Calculations with PET-OMat-S, performed in UPET, are used to find the biaxial strain in the (001) plane that brings the mean nearest-neighbour distance of TaNbGa6 (P4/mmm) to 2.669 Å within 0.006 Å. Runs can be carried out at -1.5, 0, +1.5 and +3 % and at no other settings.

A first run at 0 % gives 2.707 Å. The last value was found to be too high. This points to the side of -1.5 %, because stretching a crystal usually moves its atoms apart, and a value of 2.667 Å was obtained with that setting. Since the deviation from 2.669 Å is within the tolerance, this setting was accepted and the search was terminated after two runs.